Which share of Cd replaced by Zn gives CdTe (zinc blende) the lattice parameter a we want?

At which share of Cd replaced by Zn does the lattice parameter a of CdTe (zinc blende) reach 6.228 Å, within 0.020 Å? I answer this with PET-MAD-S 1.6 calculations in UPET. I can only run the calculations at 0, 25, 50, 75 and 100 %, so the answer must be picked from these settings.

I start at 25 % and get 6.441 Å. This is too high, and one run does not tell me which way to go. So I make a second run at 0 %, which gives 6.555 Å.

I fit a straight line to the last two runs and read off about 72 %. The run at 75 %, the nearest available setting, gives 6.223 Å. The result lies within the tolerance, so I am done after three runs.